**Selecting from crystals that contain titanium a crystal with a wanted Young's modulus**

Among 9 crystals that contain titanium, we seek a Young's modulus of 215.49 GPa, within 9.00 GPa. Each trial is one PET-OMAD-S calculation in UPET 0.3.1. From earlier calculations, the candidates have the following values of mean nearest-neighbour distance.

```
candidate,structure,mean nearest-neighbour distance (Å)
TiTaCu2,Pmmm,2.6696
Ti2TaPd3Ge3,Amm2,2.5388
Ti3Ta2Nb2N7,R3m,2.1363
Ti2WCN2,P3m1,2.1095
TiMoC2,P4/mmm,2.1488
Ti2TaMoSi4,Pmm2,2.6067
HfTi2Ta2Si5,R3m,2.5385
Ba2TiNbO6,Fm-3m,2.1762
Zr2TiN3,I4/mmm,2.1718
```

Use the trend found earlier for crystals that contain titanium: a larger mean nearest-neighbour distance mostly means a lower Young's modulus.

First, Ti2WCN2. Its Young's modulus comes out as 366.81 GPa. Too high, so the next pick has a larger mean nearest-neighbour distance: HfTi2Ta2Si5, 2.5385 Å, giving 124.31 GPa. This is too low, so a crystal with a smaller mean nearest-neighbour distance comes next: Ba2TiNbO6, with a mean nearest-neighbour distance of 2.1762 Å. It gives 257.44 GPa. Solution. To reach 215.49 GPa, the wanted crystal would need a mean nearest-neighbour distance between 2.1762 Å and 2.5385 Å, as follows from the results and the search rule. No untried candidate falls in this interval, and the search closes here. The closest value obtained was 257.44 GPa, for Ba2TiNbO6.